Using UPET and PET-OMat-S+D3(BJ), we look for the biaxial strain in the (0001) plane at which the calculated density of GaInTeSe (P-6m2) equals 5.432 g/cm³, allowing a deviation of 0.005 g/cm³. Only -0.5, 0, +0.5 and +1 % are available as settings for the runs, and any answer must be chosen from among them.

At 0 %, where we start, the calculation gives 5.472 g/cm³. Since the value is too high and stretching a crystal usually lowers its density, there is no need to test settings on the other side. The next run, at +0.5 %, produces 5.434 g/cm³. This lies within the tolerance of the target, so the search ends here.